Using PET-MAD-S 1.6 in UPET, we search 9 crystals with the rock-salt structure for one with a transverse speed of sound of 1.90 km/s, allowing a deviation of 0.06 km/s. Candidates are calculated one at a time.

We start from the mean nearest-neighbour distance of each candidate, which earlier calculations have already provided:

| candidate | mean nearest-neighbour distance (Å) |
|---|---|
| LiCl | 2.5601 |
| SnS | 2.9140 |
| GeTe | 2.9865 |
| PbS | 2.9916 |
| GaN | 2.1096 |
| GeS | 2.7094 |
| GaS | 2.5990 |
| GeSe | 2.8191 |
| LaBi | 3.3276 |

For crystals with the rock-salt structure, a larger mean nearest-neighbour distance has mostly gone together with a lower transverse speed of sound in earlier results, and this helps us decide which candidate to try.

The search starts with GaS, which gives 2.78 km/s. Since the result is above the target, we look for a larger mean nearest-neighbour distance. PbS, at 2.9916 Å, gives 1.93 km/s. With a result this close to 1.90 km/s, this crystal is the answer, found after two runs.